# Finding the thickness of a film with (11-20) faces that gives ZnGeN2 (R3m) a chosen minimum direct gap

The aim is to find the thickness of a film with (11-20) faces at which ZnGeN2 (R3m) has a minimum direct gap of 0.40 eV, to within 0.03 eV. Each trial setting is calculated with PBE+D3 using SIESTA. Before these calculations, all structures were relaxed with a different method, PBEsol. Runs are available at 4.8, 6.4, 8 and 9.5 Å and at no other settings.

At 4.8 Å, the starting point, the calculation yields 0.89 eV.

With the first run at a limit of the range and its value too high, the remaining choices all lie on one side. The run at 6.4 Å yields 0.86 eV.

The change was in the right direction but too small. Going further, to 9.5 Å, gives 0.39 eV.

With this result inside the tolerance, we stop after three runs.

Each of the runs above appears in the table below, in the order it was made.

```
thickness (Å)  minimum direct gap (eV)
4.8                               0.89
6.4                               0.86
9.5                               0.39
```